The question is which of 11 crystals that contain silicon has an effective hole mass of 1.51 mₑ, within 0.10 mₑ. The effective hole mass is calculated for one candidate at a time with mBJ in VASP 6.6.1. All calculations start from structures previously relaxed with PBEsol. Earlier calculations give the minimum direct gap of each candidate, as listed below.

| candidate | minimum direct gap (eV) |
|---|---|
| SiC (zinc blende) | 5.525 |
| Si2Ge3PbN8 (C2) | 2.443 |
| Si3GeO8 (C2) | 7.143 |
| SiC (P3m1) | 3.871 |
| TiSi2C3 (P3m1) | 1.671 |
| Zr3SiO8 (C2/m) | 3.719 |
| TiSiPb2O6 (Fm-3m) | 2.200 |
| Zn4SiS6 (Cc) | 3.115 |
| SiO2 (rutile) | 6.837 |
| Si3GeAs4SeO (P1) | 1.088 |
| MgSiO3 (Pnma) | 7.329 |

Guiding the choice is a trend seen in earlier results for crystals that contain silicon, where a larger minimum direct gap mostly goes with a larger effective hole mass.

First in line is TiSiPb2O6, whose effective hole mass is 0.52 mₑ.

Since the result is below the target, the next candidate has a larger minimum direct gap. The choice is SiC (P3m1) (3.871 eV), which gives 0.57 mₑ.

With the result too low, SiO2 is chosen for its larger minimum direct gap of 6.837 eV. It yields 1.44 mₑ.

With this result, the crystal sought has been found.